## Selecting one of the crystals of space group P2_1 that contain sulfur by formation energy

Among 8 crystals of space group P2_1 that contain sulfur, one is sought whose formation energy equals -1.33 eV/atom to within 0.01 eV/atom. Calculations with PBE in GPAW are made for a single candidate at a time. The search is guided by the mean atomic mass, which is already known for all candidates:

```json
[
  {"candidate": "ZrTiS4", "mean atomic mass (u)": 45},
  {"candidate": "Ru2Sb2TeS", "mean atomic mass (u)": 101},
  {"candidate": "LiAgGeS3", "mean atomic mass (u)": 47},
  {"candidate": "NaAgGeS3", "mean atomic mass (u)": 50},
  {"candidate": "CoAuAs2S2", "mean atomic mass (u)": 78},
  {"candidate": "Ni2AsPS2", "mean atomic mass (u)": 48},
  {"candidate": "KAgGeS3", "mean atomic mass (u)": 53},
  {"candidate": "Co2SbAsS2", "mean atomic mass (u)": 63}
]
```

Earlier results for crystals of space group P2_1 that contain sulfur show that those with a higher mean atomic mass mostly have a higher formation energy, and this guides the choice of candidates.

The first candidate is KAgGeS3, whose formation energy comes out at -0.58 eV/atom.

The result lies above the target. The next choice, LiAgGeS3, has a lower mean atomic mass of 47 u and gives -0.58 eV/atom.

With the value above the target, a candidate with a lower mean atomic mass is needed, and ZrTiS4 (45 u) gives -1.33 eV/atom.

With this the search is complete after three runs: this is the crystal required.